The question is at which strain along [0001] under uniaxial stress the mean nearest-neighbour distance of ZnHg6Te6Se (R3m) reaches 2.8118 Å, within 0.0008 Å. I answer it with optB88-vdW calculations in SIESTA. I can run the calculations only at the following settings: -1, 0, +1 and +2 %.

At −1 %, the first calculation yields 2.8061 Å. The last run left the value too low. Given that stretching a crystal usually moves its atoms apart, the next setting should be +1 %. With it I get 2.8171 Å. Drawing a straight line through the last two runs puts the target at roughly 0.0 %. I take 0 %, the nearest available, and get 2.8119 Å. That meets the target of 2.8118 Å within the tolerance, and the search ends after three runs.

I list the complete sequence of runs below, in the order in which I performed them.

| strain (%) | mean nearest-neighbour distance (Å) |
|---|---|
| −1 | 2.8061 |
| 1 | 2.8171 |
| 0 | 2.8119 |